The task is to find the biaxial strain in the (001) plane at which the mean nearest-neighbour distance of Al4AsP3 (Amm2) reaches 2.4035 Å, within 0.0010 Å. We answer it with GFN1-xTB calculations in tblite 0.8.0. Here the available settings are -1, 0, +1 and +2 %, and results exist for no others.

The first run, at -1 %, gives 2.3857 Å.

We know that stretching a crystal usually moves its atoms apart. With the value so far too low, this tells us to continue with +1 %, and that run yields 2.4002 Å.

This moved towards the target but fell short, so we go further, to +2 %, and obtain 2.4075 Å.

Since no further setting lies between +1 % and +2 %, and neither of their results is within the tolerance of the target, no setting satisfies the condition. The closest is +1 %, which gives 2.4002 Å. Linear interpolation between the two results suggests that 2.4035 Å would be met at about +1.5 %.